Aim of this series: pick out, from 15 crystals that contain phosphorus, a crystal with a maximum zone-centre phonon frequency without LO shift of 325 cm⁻¹ within 10 cm⁻¹, calculating one candidate at a time with PBE+D4 in CP2K. Known from previous calculations, the bulk modulus of the candidates was as follows.

```
candidate          bulk modulus (GPa)
In3SbP2 (P3m1)                     54
In2SbP (P-4m2)                     51
In3SbAsP (Cm)                      52
In5As4P (R3m)                      56
Al3AsP2 (I-4m2)                    83
In3AsP2 (I-4m2)                    61
In3AsP2 (Imm2)                     61
InP (zinc blende)                  65
Al2AsP (R3m)                       80
In4SbAsP2 (P-4m2)                  55
GaBP2 (R3m)                       108
Al2PN (Pmc2_1)                    127
AlIn2Sb2P (P3m1)                   52
Al3SbAsP (Cm)                      70
Al3AsP2 (Imm2)                     83
```

Guide for the choice: in earlier results for crystals that contain phosphorus, those with a higher bulk modulus mostly also had a higher maximum zone-centre phonon frequency without LO shift.

1. First candidate: In3SbAsP. Its maximum zone-centre phonon frequency without LO shift came out as 304 cm⁻¹.
2. To bring the value up toward the target, a higher bulk modulus was tried: In4SbAsP2, at 55 GPa, which gave 305 cm⁻¹.
3. The last result was below the target. Next was In3AsP2 (I-4m2), chosen for its higher bulk modulus of 61 GPa, and it gave 318 cm⁻¹.

Its result lay within the tolerance, so this was the crystal looked for. The search ended after three runs.